Using SevenNet-l3i5 in SevenNet, we search for the biaxial strain in the (0001) plane that brings the volume per atom of ZrNbN2 (P-6m2) to 11.27 Å³, accepting any result within 0.05 Å³. We can run the calculation at -3, -1.5, 0, +1.5 and +3 %, but not at settings between these values.

The search begins at 0 %, with a result of 11.51 Å³.
Our current value was too high. Physics helps here: stretching a crystal usually gives it more volume. That fixes the side of the next setting, -1.5 %, and the run there gave 11.28 Å³.
That meets the target of 11.27 Å³ within the tolerance, which ends the search after two runs.